Among 9 crystals with the rock-salt structure, the one with a transverse speed of sound of 1.319 km/s, within 0.100 km/s, is sought. The transverse speed of sound is calculated for one candidate at a time, with GFN1-xTB in tblite 0.8.0. For each candidate, volume per atom has already been calculated. The results are given in the table.

| candidate | volume per atom (Å³) |
|---|---|
| SiGe | 18.4 |
| AgBr | 25.1 |
| AgCl | 21.7 |
| TiC | 9.8 |
| InP | 20.1 |
| BeSe | 15.0 |
| VC | 8.8 |
| BAs | 11.5 |
| TiN | 9.2 |

Among crystals with the rock-salt structure, a larger volume per atom has mostly been found together with a lower transverse speed of sound. The choice of candidates is guided by this.

A first calculation is made for TiC. It gives 5.265 km/s. The result is too high. A larger volume per atom is therefore sought. AgBr is chosen (25.1 Å³), and it gives 1.322 km/s. A value of 1.322 km/s is found for AgBr. This meets 1.319 km/s. All together, two runs were needed.